The target is a density of 8.51 g/cm³, within 0.10 g/cm³, among 8 crystals that contain oxygen. Each candidate is calculated separately with PET-OMAD-S in UPET. For all candidates the mean atomic mass is known beforehand:

| candidate | structure | mean atomic mass (u) |
|---|---|---|
| MgCdO2 | I-42d | 42 |
| LiTa2HO6 | R3 | 47 |
| HfWH2O6 | R-3 | 46 |
| Hf3SiO8 | Immm | 58 |
| CrTeO6 | P4mm | 34 |
| YNbO4 | I4_1/a | 41 |
| MgGeO3 | R-3 | 29 |
| NaLiTa2Ge2O10 | C2 | 44 |

For crystals that contain oxygen, earlier results link a higher mean atomic mass to a higher density in most cases, which guides the choice of candidate. The first result, for LiTa2HO6, is 8.12 g/cm³. That is too low, so a crystal with a higher mean atomic mass comes next: Hf3SiO8, with 58 u. It gives 8.56 g/cm³. That meets the target of 8.51 g/cm³, and the search stops after two runs.